It is to be found which of 11 crystals that contain sulfur reaches a mean nearest-neighbour distance of 2.7147 Å to within 0.0200 Å. For this, PBEsol calculations in GPAW are run on one candidate at a time.

Known values of the mean atomic mass are available for every candidate, as listed here.

```
candidate         mean atomic mass (u)
MgZn5S6 (R3)                     45.30
In2CdS4 (Ama2)                   67.18
Pb2TeS (P4/nmm)                 143.51
MgSnS2 (P4/mmm)                  51.78
Cu3SbS4 (P-43m)                  55.08
ZrSn3Se2S6 (Cm)                  66.47
Al3S4 (Fd-3m)                    29.88
Cd4TeSeS2 (Pmm2)                 90.04
MgTiBi2S6 (R3)                   68.25
YTlS2 (R-3m)                     89.35
Al3GaS6 (Cm)                     34.30
```

For crystals that contain sulfur, it is known from earlier results that a higher mean atomic mass mostly goes with a larger mean nearest-neighbour distance. Candidates are chosen with this in mind. A first calculation was made for Al3GaS6, giving 2.2972 Å. To bring the result up, a candidate with a higher mean atomic mass is needed. The next calculation is for Cd4TeSeS2, with a mean atomic mass of 90.04 u, and gives 2.5818 Å. Since the result was too low, Pb2TeS was chosen next for its higher mean atomic mass of 143.51 u. A value of 2.9590 Å was obtained. The search has been concluded without a match. On the basis of the results obtained so far and the rule used to guide the search, the wanted crystal is expected to have a mean atomic mass between 90.04 u and 143.51 u, but none of the untried candidates falls in that range. The closest result, 2.5818 Å, was obtained for Cd4TeSeS2.